### Tuning the mean nearest-neighbour distance of Si2GeSn (P3m1) by biaxial strain in the (0001) plane

Using GFN1-xTB in tblite 0.8.0, we looked for the biaxial strain in the (0001) plane at which the mean nearest-neighbour distance of Si2GeSn (P3m1) comes to 2.464 Å, allowing a deviation of 0.002 Å. The available runs are restricted to -3, -1.5, 0, +1.5 and +3 %, and intermediate settings were not computed.

A first calculation at 0 % yields 2.477 Å. It is known that stretching a crystal usually moves its atoms apart. As the value so far is too high, the search turned to -1.5 %, where the result was 2.465 Å. That settles it: -1.5 % gives 2.465 Å, which meets the target.